### Screen of crystals of space group Cmmm that contain oxygen by maximum atomic spin moment

For 8 crystals of space group Cmmm that contain oxygen, the question is which one has a maximum atomic spin moment of 0.90 μB, give or take 0.04 μB. The maximum atomic spin moment of each candidate is calculated in turn with LDA in VASP 6.6.1. Before these calculations, the crystal structures had been relaxed with PBE.

Listed below is the density of states near the Fermi level of the candidates, as found in earlier calculations.

| candidate | DOS within 0.2 eV of the Fermi level (states/eV per atom) |
|---|---|
| TaVO4 | 0.6 |
| TaMoO4 | 0.7 |
| NbCrO4 | 0.2 |
| TiTaO4 | 0.7 |
| NbRuO4 | 0.7 |
| NbVO4 | 0.6 |
| TiRuO4 | 0.6 |
| TiVO4 | 0.5 |

For crystals of space group Cmmm that contain oxygen, earlier results suggest that the maximum atomic spin moment is mostly smaller where the density of states near the Fermi level is higher. Candidates are chosen with this in mind.

1. For TiRuO4, the first candidate, the result is 0.67 μB.
2. The result falls short of the target. Moving to a lower density of states near the Fermi level, the next candidate is TiVO4 (0.5 states/eV per atom), which gives 0.89 μB.

With this result, the search has found its crystal.